At what biaxial strain in the (110) plane does AlTlF4 (I4/mcm) reach a volume per atom of 13.75 Å³, within 0.03 Å³? I addressed this with a series of PBEsol calculations in Quantum ESPRESSO 7.5. Calculations can be carried out only at the following settings: -0.75, 0, +0.75 and +1.5 %.

My first run used +1.5 % and gave a value of 14.15 Å³. The value obtained so far was too high. Since stretching a crystal usually gives it more volume, I chose +0.75 % as the next setting, which gave 13.95 Å³. The last two runs, joined by a straight line, point to about 0.00 %. At 0 %, the closest available setting, I obtained 13.76 Å³. The result agrees with the target within the tolerance, and the search was complete after three runs.